# Target elastic constant C11 among crystals that contain nitrogen

Which of 11 crystals that contain nitrogen has an elastic constant C11 of 353 GPa, within 10 GPa? Candidates are calculated one at a time with PET-OMat-S in UPET 0.3.1. From earlier calculations, the candidates have the following values of formation energy:

\begin{tabular}{lrr}
\hline
candidate & structure & formation energy (eV/atom) \\
\hline
Sc5VN6 & P-3m1 & -1.8053 \\
SiGe5N8 & I-4 & -0.2114 \\
Ta2Mo3CN4 & P3m1 & -0.6373 \\
AlB4P4N & R3m & -0.5637 \\
ScBN2 & R-3m & -0.2922 \\
In4SbP2N & P-4m2 & 0.0062 \\
Mn3CoN & R3m & 0.0863 \\
Nb2N3 & P-3m1 & -0.7683 \\
Y3Sc3GaN7 & R3m & -1.5553 \\
AlIn2SbN2 & P3m1 & -0.2983 \\
Hf2W2CN3 & P-6m2 & -0.7242 \\
\hline
\end{tabular}

Among crystals that contain nitrogen, earlier results show that a higher formation energy mostly goes with a lower elastic constant C11. This guides the choice of candidates.

Starting with In4SbP2N, the result is 93 GPa. Too low. A candidate with a lower formation energy is next, Nb2N3 (-0.7683 eV/atom), which gives 505 GPa. From a straight line through the last two runs, the target lies near a formation energy of -0.4826 eV/atom. AlB4P4N (-0.5637 eV/atom) is nearest among the rest and gives 358 GPa. The crystal therefore meets the target 353 GPa, which completes the search.